Finding the share of Ti replaced by Hf at which TiN (WC type) reaches a target lattice parameter a

The aim of this numerical experiment is to find the share of Ti replaced by Hf at which the lattice parameter a of TiN (WC type) reaches 2.950 Å, within 0.009 Å, using PBEsol calculations in VASP. The setup permits computations at 0, 33.3, 66.7 and 100 %, and no further settings are included in the series.

At 100 %, the starting point of the search, the result is 3.059 Å. With the first run placed at the outermost setting and its result above the target, every remaining candidate lies on one side. The next step is 33.3 %, and it gives 2.947 Å. This lies within the tolerance around the target of 2.950 Å, so the search ends here after two runs.